# Picking one of the crystals of space group P3m1 that contain carbon to match a formation energy

The aim is to find, among 12 crystals of space group P3m1 that contain carbon, one with a formation energy of 0.255 eV/atom (tolerance 0.040 eV/atom). Each candidate is calculated in turn with PBE in GPAW 26.7.0. The table lists the volume per atom for each candidate, from previous calculations.

| candidate | volume per atom (Å³) |
|---|---|
| VGaSiC | 15.391 |
| Ge3Sn2Pb4C3 | 24.027 |
| Nb2Si3C5 | 12.027 |
| SnC | 16.354 |
| Ta3Nb3C4 | 12.939 |
| BaCd2SeC | 24.274 |
| TaW2Mo3C6 | 10.613 |
| VW2Mo3C6 | 10.267 |
| TiSiSnC | 18.208 |
| NbW2Mo3C6 | 10.602 |
| Zr2Ge3Pb4C3 | 23.067 |
| Al2CuGeC | 15.041 |

Earlier results for crystals of space group P3m1 that contain carbon show that those with a larger volume per atom mostly have a higher formation energy. That guides the choice here.

The calculated formation energy of VW2Mo3C6, the first candidate, is -0.189 eV/atom. Since the value is too low, a larger volume per atom is needed. VGaSiC, with 15.391 Å³, gives 0.576 eV/atom. From a straight-line estimate the target should lie at a volume per atom of about 13.241 Å³. Next is Ta3Nb3C4 (12.939 Å³), giving -0.634 eV/atom. A straight line through the last two results puts the target at a volume per atom of about 14.741 Å³. The closest remaining candidate is Al2CuGeC (15.041 Å³), which gives 0.260 eV/atom. That is close enough to 0.255 eV/atom to be within the tolerance, so this crystal is the one sought.